On the share of Ni replaced by Pd required for a prescribed net spin moment per atom of Ni (fcc)

Calculations with PBEsol in VASP 6.6.1 are used to find the share of Ni replaced by Pd at which the net spin moment per atom of Ni (fcc) is 0.62 μB, within 0.01 μB. The available runs are restricted to 0, 25, 50 and 75 %, and no intermediate settings can be computed.

The search begins at 50 %, where the value is 0.53 μB. The first result lies below the target, but the direction in which to proceed cannot be inferred from one run. At 0 %, the value is 0.63 μB.

With this result inside the tolerance, the search ends. From interpolation between the calculated points, a value of exactly 0.62 μB corresponds to about 5.0 %.